**TiAl (P4/mmm): volume per atom against uniaxial strain along x**

Question: at which uniaxial strain along x does the volume per atom of TiAl (P4/mmm) reach 16.22 Å³, within 0.02 Å³? We answer this with r2SCAN calculations in the unnamed code. Runs are only possible at 0, +0.5, +1, +1.5, +2, +2.5 and +3 %.

The first run, at 0 %, gives 16.07 Å³. The search stands at a value that is too low. It is known that stretching a crystal usually gives it more volume. Following that, the next setting is +1.5 %. It gives 16.31 Å³. A straight line through the last two runs reaches the target at about +0.94 %. The nearest available setting is +1 %, which gives 16.23 Å³. The result falls within the tolerance. The search is done, with three runs in total.